Target: an effective hole mass of 0.30 mₑ within 0.06 mₑ, among 9 crystals of four elements. Each candidate was calculated individually with r2SCAN using VASP.

The band gap of each candidate, taken from earlier calculations, is listed below.

```
candidate           band gap (eV)
Ba2BiSbO6 (R-3)             2.302
Si2GeCO8 (C2)               5.448
ZrAl2PbO6 (R32)             2.435
Mg2ZnCd3S6 (P2/m)           0.753
MgCdHgTe3 (C222)            1.003
La2YAlO6 (P2_1)             4.631
ZrHfGeO6 (P3m1)             2.707
Rb2Pt3Se2S2 (Cmmm)          1.401
AlGaIn2N4 (I-4)             1.365
```

The choice of candidates relied on earlier results for crystals of four elements, in which the effective hole mass is mostly larger where the band gap is larger.

First, ZrHfGeO6 was calculated. The result is 1.04 mₑ. Since the value exceeds the target, MgCdHgTe3 was taken next because of its smaller band gap of 1.003 eV. The result is 0.23 mₑ. Connecting the last two results by a straight line gives a band gap of about 1.150 eV for the target. The next candidate, AlGaIn2N4 (1.365 eV), gives 0.41 mₑ. The search was stopped after three runs. According to the results so far and the rule used to select candidates, the sought crystal should have a band gap in the range 1.003 eV to 1.365 eV. No untried candidate lies in this range, and the closest value obtained was 0.23 mₑ, for MgCdHgTe3.